Finding the strain along [001] under uniaxial stress that gives GaInCu2O4 (C2/m) a chosen uniaxial stress

The uniaxial stress of GaInCu2O4 (C2/m) is to be brought to -3.8 GPa, within 0.4 GPa, by a suitable choice of strain along [001] under uniaxial stress. The calculations use r2SCAN in the unnamed plane-wave code. Runs are possible at -2, -1, +1 and +2 %, and not at any setting in between.

The search starts at -1 %, with a result of -1.8 GPa.

Here the value is too high, and more stretching needs more tensile stress. This points to -2 % as the next setting, which yields -3.7 GPa.

The result lies within the tolerance, and the search stops here.